**Finding the biaxial strain in the (0001) plane that gives KNbO3 (R3m) the wanted strain normal to the plane**

Goal: find the biaxial strain in the (0001) plane at which KNbO3 (R3m) has a strain normal to the plane of 0.72 %, give or take 0.10 %. Method: SevenNet-0+D3(BJ) in SevenNet 0.13.0. Calculations were possible at -2, -1, +1 and +2 %, and at no other settings.

First run at +1 %: −0.64 %.

A crystal that is stretched in a plane usually gets thinner across it. Given that the value is too low, −2 % is the sensible next setting, and it gives 1.47 %.

Drawing a straight line through the last two results puts the target near −0.9 %. I ran the nearest setting, −1 %, and got 0.71 %.

So −1 % it is, with 0.71 %, close enough to 0.72 %. That took three runs.